### Among crystals of space group P3m1: a crystal with a specified effective hole mass

One candidate at a time, the effective hole mass of 13 crystals of space group P3m1 is calculated with PBE in CP2K until one comes to 0.403 mₑ within 0.030 mₑ. Each structure had first been relaxed with PBEsol. Below is the minimum direct gap of each candidate, taken from earlier calculations.

| candidate | minimum direct gap (eV) |
|---|---|
| Zn6Cd2Se3S5 | 0.878 |
| Sc6AlGaN8 | 1.214 |
| Zn3CdS4 | 1.628 |
| Cd6Te5Se | 0.481 |
| Al2Ga3InN6 | 1.093 |
| AlGaBN3 | 3.310 |
| ZnCd2SeS2 | 0.711 |
| Hg2Pb2SeS3 | 0.343 |
| LaLu3O6 | 4.156 |
| AlGaIn6N8 | 0.374 |
| Al7BN8 | 4.076 |
| Si7GeC8 | 3.564 |
| Sc4AlGaAs6 | 0.875 |

The choice is guided by earlier results for crystals of space group P3m1: where the minimum direct gap is larger, the effective hole mass is mostly larger too. The search starts with Hg2Pb2SeS3, which gives 0.227 mₑ. Below target. Next is Al2Ga3InN6, whose minimum direct gap is larger, at 1.093 eV. It returns 0.706 mₑ. By a linear estimate, the target corresponds to a minimum direct gap of about 0.619 eV. Of the remaining candidates, ZnCd2SeS2 is closest at 0.711 eV. Its result is 0.320 mₑ. Drawing a straight line through the last two points gives a minimum direct gap of roughly 0.793 eV. Nearest among the rest is Sc4AlGaAs6 (0.875 eV), yielding 0.257 mₑ. The rule of thumb fails for Sc4AlGaAs6, whose result lies further from the target. The minimum direct gap is not the only factor. The search goes on. As the value is below the target, Zn6Cd2Se3S5 is chosen next for its larger minimum direct gap of 0.878 eV. It yields 0.397 mₑ. Close enough to 0.403 mₑ, so this crystal is the one looked for.